Sought here is the strain along [100] under uniaxial stress at which CoNi2Pd (C2/m) attains a mean nearest-neighbour distance of 2.4987 Å, within 0.0006 Å, as calculated with PET-OMat-S in UPET. Runs are restricted to -1, 0, +1 and +2 %, and no intermediate settings can be computed.

The first run, at +1 %, gives 2.5104 Å. Because stretching a crystal usually moves its atoms apart, a value that is too high calls for a move toward -1 %. The run there gives 2.4985 Å.

Since the result falls within the tolerance of the target, the search ends. For exactly 2.4987 Å, interpolation between the runs suggests a setting of about -0.97 %.